**Target lattice parameter c of CoRuSi4 (R-3m) and the pressure that yields it**

We search for the pressure at which the lattice parameter c of CoRuSi4 (R-3m) reaches 20.04 Å within 0.03 Å, using PET-OMat-S calculations in UPET. The available settings are limited to 0, 3, 6 and 12 GPa.

A first run at 3 GPa gives a value of 20.19 Å. So far the result is too high. From physics, pressure usually shortens the lattice parameters. This points to 6 GPa, and the run gives 20.12 Å.

The last two runs define a straight line that meets the target at about 9.4 GPa. We therefore calculate at 12 GPa, the nearest option, which gives 19.97 Å. The search ends without a match. The neighbouring settings 6 GPa and 12 GPa bracket the target of 20.04 Å, yet both results lie outside the tolerance. 12 GPa comes closest, at 19.97 Å, and a straight line between the two results crosses the target near 9.2 GPa.

The following table collects every run from this section, in the order of execution.

```
pressure (GPa)  c (Å)
3               20.19
6               20.12
12              19.97
```